Calculations with VASP at the TPSS level were used to find the pressure for which the lattice parameter c of Ge5Sn (P3m1) lies within 0.010 Å of 9.946 Å. Only a fixed set of settings could be run, namely 0, 1.5, 3 and 6 GPa.

The starting point was 0 GPa, where the value came out as 10.242 Å. The last result was too high, and because pressure usually shortens the lattice parameters, the following run used 3 GPa. It returned 10.081 Å. According to a linear estimate, the target lies at about 5.5 GPa. The run at 6 GPa, as close to this as the settings allow, gave 9.953 Å. This falls within the tolerance, and the search was complete.